# Setting the biaxial strain in the (001) plane to reach a wanted volume per atom for WMo3N4 (C2/m)

The task: find the biaxial strain in the (001) plane at which WMo3N4 (C2/m) has a volume per atom of 9.93 Å³, give or take 0.01 Å³. Each trial is a PET-OMAD-S calculation run in UPET. Keep in mind that results can be obtained for -0.75, 0, +0.75 and +1.5 % only, so those are the settings we can check.

As a starting point we take 0 %, which gives 9.83 Å³. With the result too low, we use a piece of physics: stretching a crystal usually gives it more volume. That puts the next setting at +1.5 %, and the calculation gives 10.03 Å³.

A straight line through the last two runs reaches the target at about +0.75 %. The nearest available setting is +0.75 %, and it gives 9.93 Å³. The result falls within the tolerance, so the search is finished after three runs.